**Finding the biaxial strain in the (010) plane at which W3MoSe4S4 (Pmm2) reaches a given band gap**

At what biaxial strain in the (010) plane does the band gap of W3MoSe4S4 (Pmm2) reach 0.48 eV, to within 0.02 eV? We answer this with calculations using PBE+D3(BJ) in GPAW. We are restricted to the settings -2, -1, 0, +1 and +2 %, and no other runs can be performed.

Our first run is made at -1 %, and it gives 0.86 eV. We are above the target and do not yet know the direction to move in, so we calculate at +1 % as well and get 0.66 eV. Drawing a straight line through the last two results, we expect the target near +2.8 %. We therefore run at +2 %, the closest setting available, and obtain 0.47 eV. That is close enough to 0.48 eV to meet the tolerance, and the search is therefore finished.